Target: a mean nearest-neighbour distance of 2.0970 Å ± 0.0007 Å for ZrO2 (P4_2/nmc), by adjusting the strain along [110] under uniaxial stress. Calculations: MACE-MPA-0, MACE. Runs are only possible at the settings 0, +1.2, +2.4 and +3.6 %.

The search begins at 0 %, with a result of 2.0911 Å. Stretching a crystal usually moves its atoms apart. With the value so far too low, the search continues at +1.2 %, which yields 2.0953 Å. Still short of the target, so we continue in the same direction to +2.4 % and get 2.0989 Å. The search ends without a match. The target of 2.0970 Å falls between the results of the neighbouring settings +1.2 % and +2.4 %, and both miss it by more than the tolerance. +1.2 % comes closest, at 2.0953 Å. Linear interpolation puts the target near +1.8 %.

Below is the full list of runs described above, in chronological order.

| strain (%) | mean nearest-neighbour distance (Å) |
|---|---|
| 0 | 2.0911 |
| 1.2 | 2.0953 |
| 2.4 | 2.0989 |